## The band gap of crystals of space group R-3 that contain oxygen: a screening study

Which of 10 crystals of space group R-3 that contain oxygen has a band gap of 4.85 eV, within 0.20 eV? We calculate the band gap with LDA in CP2K 2026.2, one candidate at a time.

For each candidate, the volume per atom is available from earlier calculations:

| candidate | volume per atom (Å³) |
|---|---|
| ZnCdC2O6 | 10.037 |
| IClO | 24.207 |
| Al3GaO6 | 9.096 |
| NaSc2FeO6 | 10.928 |
| NaLa2FeO6 | 11.675 |
| YScB2O6 | 10.493 |
| NaSbO3 | 12.768 |
| NaY2FeO6 | 10.976 |
| CaPbO3 | 13.766 |
| CaMgSi2O6 | 10.991 |

Earlier results for crystals of space group R-3 that contain oxygen show that those with a larger volume per atom mostly have a smaller band gap, and we use this to guide the choice.

Starting with YScB2O6, we obtain 4.62 eV. This is too low, so we move to a crystal with a smaller volume per atom: ZnCdC2O6, with 10.037 Å³. It gives 3.32 eV. This goes against the rule: ZnCdC2O6 is further from the target, not closer. The volume per atom evidently does not decide everything, and the search goes on. Since the result is below the target, the next candidate should have a smaller volume per atom. We choose Al3GaO6 (9.096 Å³), which gives 4.95 eV. With this result inside the tolerance, the search stops here, after three runs.